Task: find which of 15 crystals of space group C2/c has a minimum direct gap of 8.80 eV within 0.30 eV, calculating the minimum direct gap with GLLB-SC in GPAW for one candidate at a time. The geometries come from an earlier relaxation with PBE. Each candidate's mean atomic mass is known beforehand and given below.

```
candidate  mean atomic mass (u)
Hg2As3I                  125.47
Li2CO3                    12.31
MgSiO3                    20.08
Mg3Al2N4                  20.32
Ca3Sc2N4                  29.57
Cu2PbO2                   73.26
Li6Hf2O7                  34.04
Ca3In2N4                  45.10
MgH2SeO5                  20.59
Pb3TeSe2                 151.19
Zn2As3I                   80.40
Li2ZrO3                   25.52
CaAlF5                    23.15
Ca3Al2N4                  25.58
LiTaO3                    47.18
```

Guide: for crystals of space group C2/c, earlier results show a smaller minimum direct gap mostly where the mean atomic mass is higher.

The first run, for Ca3Al2N4, gives 5.08 eV. Too low. Next is Li2CO3, whose mean atomic mass is lower (12.31 u). Result: 8.72 eV. This crystal is therefore the answer, found after two runs.